### Finding the biaxial strain in the (001) plane that gives Sr2NbVO6 (P4/mmm) a chosen density

At which biaxial strain in the (001) plane does the density of Sr2NbVO6 (P4/mmm) reach 5.439 g/cm³, within 0.009 g/cm³? Calculations with PET-OMat-S in UPET answer this. Only a discrete set of settings can be examined here, namely -2.25, -1.5, -0.75 and 0 %.

At 0 %, the starting point, the result is 5.255 g/cm³. It helps here to recall that stretching a crystal usually lowers its density. The value obtained so far is too low, so the next run uses −0.75 %, on the side this indicates, and yields 5.316 g/cm³. A straight line through the last two points meets the target at about −2.26 %. The nearest available setting, −2.25 %, yields 5.434 g/cm³. The target of 5.439 g/cm³ is thus met within the tolerance, and the search ends.